At which share of Sb replaced by P does the Young's modulus of GaSb (zinc blende) reach 109 GPa, within 3 GPa? To answer this I ran calculations with PBE+D3 in CP2K. Runs are possible only at the following settings: 0, 25, 75 and 100 %.

The first run, at 0 %, gave 70 GPa.

25 % was tried next, because the first run, made at the end of the range of settings, gave a value that was too low and left candidates on one side only. It gave 84 GPa.

Drawing a straight line through the last two results, one arrives at about 70 %. The closest setting available is 75 %, and it gave 109 GPa.

As this is within the tolerance, no further runs were needed. The search took three runs in total.